# Picking one of the crystals of space group I4/mmm by its maximum atomic spin moment

Among 11 crystals of space group I4/mmm, we want one whose maximum atomic spin moment is 2.086 μB, within 0.100 μB. The maximum atomic spin moment comes from PBEsol+SOC calculations in VASP, one crystal at a time. Structure relaxation was a separate step. It used another method, PBEsol.

Here is the density of states near the Fermi level for each candidate, taken from earlier calculations.

| candidate | DOS within 0.2 eV of the Fermi level (states/eV per atom) |
|---|---|
| Ce2CuO4 | 1.32 |
| Nd2CuO4 | 1.40 |
| YFe2Ge2 | 0.97 |
| Mn3N2 | 0.71 |
| Fe3N2 | 0.83 |
| BaMn2Al2 | 1.32 |
| BaMn2Sn2 | 0.41 |
| MnGaNi2 | 0.48 |
| VPd3 | 0.84 |
| Ti2Co | 0.89 |
| BaMn2Pb2 | 0.41 |

For crystals of space group I4/mmm, earlier results show that a higher density of states near the Fermi level mostly goes with a smaller maximum atomic spin moment. We use this to pick the next candidate. For BaMn2Pb2, the first candidate, the maximum atomic spin moment is 3.649 μB. The result is too high, so we go to a higher density of states near the Fermi level. The next candidate is Fe3N2 (density of states near the Fermi level 0.83 states/eV per atom). We get 2.126 μB. This matches the target of 2.086 μB. The search ends here.